## The surface energy of films that contain tungsten and the search for a target value

This section identifies which of 12 films that contain tungsten has a surface energy of 3.63 J/m², within 0.10 J/m². We calculated candidates one by one with LDA in SIESTA.

Earlier calculations give the mean nearest-neighbour distance of every candidate. These values are listed below.

```
candidate     crystal structure    film  mean nearest-neighbour distance (Å)
SrWO4(001)               I4_1/a  11.8 Å                               1.9064
WO2(100)                 rutile   4.9 Å                               1.9269
TiWO4(100)              P-42_1m   9.6 Å                               1.8804
IrWO4(010)                 Cmmm   6.7 Å                               1.9514
WN(10-10)              wurtzite   7.6 Å                               1.9649
WP(100)                    Pnma  11.4 Å                               2.4318
W2Mo(001)                  Fmmm  13.4 Å                               2.6627
TaW2(001)                  Fmmm  13.5 Å                               2.6930
HfWO4(100)               P4/nmm   3.5 Å                               1.9665
SrW2O6(010)                C2/m   4.4 Å                               1.8799
Nb2WMo2(001)               C2/m   8.2 Å                               2.6076
WMo2(001)                  Fmmm  13.3 Å                               2.6592
```

The choice of candidates followed a trend from earlier results for films that contain tungsten. In these, the mean nearest-neighbour distance and the surface energy mostly rise together.

TiWO4(100) was calculated first. It gives 1.41 J/m².

The value is too low. The next candidate, Nb2WMo2(001), has a larger mean nearest-neighbour distance of 2.6076 Å and gives 3.60 J/m².

The result lies within the tolerance. This crystal is the one sought for a target of 3.63 J/m², found after two runs.